You wanted to know what pressure brings the band gap of MgCd2SnO4 (P4mm) to 0.388 eV, give or take 0.010 eV. I ran WC calculations in FLEUR MaX-R8.1 to find out. The crystal structures themselves come from an earlier relaxation with PBE. I should mention that I'm limited to 0, 2.5, 5, 7.5 and 10 GPa, and runs at any other setting aren't possible.

Starting at 0 GPa, I obtained 0.194 eV. The first run used a setting at one end of the range, and its result was too low. That leaves only the settings on one side, so I tried 2.5 GPa next, which gave 0.195 eV. Since the value moved towards the target without reaching it, I carried on in the same direction to 5 GPa, which gave 0.250 eV. Fitting a straight line to the last two runs points to about 11.3 GPa. The run at 10 GPa, as close to that as the settings allow, gave 0.387 eV. That falls within the tolerance, so no further runs were needed.